**Which biaxial strain in its plane gives ZrS2 (single layer) the wanted maximum zone-centre phonon frequency without LO shift**

At which biaxial strain in its plane does the maximum zone-centre phonon frequency without LO shift of ZrS2 (single layer) come to 357.9 cm⁻¹, within 1.0 cm⁻¹? This was answered with LDA calculations in SIESTA. Runs were possible only at -1, 0, +1 and +2 %.

A first calculation at +1 % returned 341.4 cm⁻¹. Too low, but one point did not fix the direction. A second run at +2 % gave 334.1 cm⁻¹.

From a straight line through the last two points, the target lay at about -1.3 %. A run at the nearest available setting, -1 %, returned 357.6 cm⁻¹. That met the target of 357.9 cm⁻¹ within the tolerance, which closed the search.

For reference, each run is listed below in order of execution.

\begin{tabular}{lr}
\hline
strain (\%) & max. phonon at Γ, no LO shift (cm⁻¹) \\
\hline
1 & 341.4 \\
2 & 334.1 \\
-1 & 357.6 \\
\hline
\end{tabular}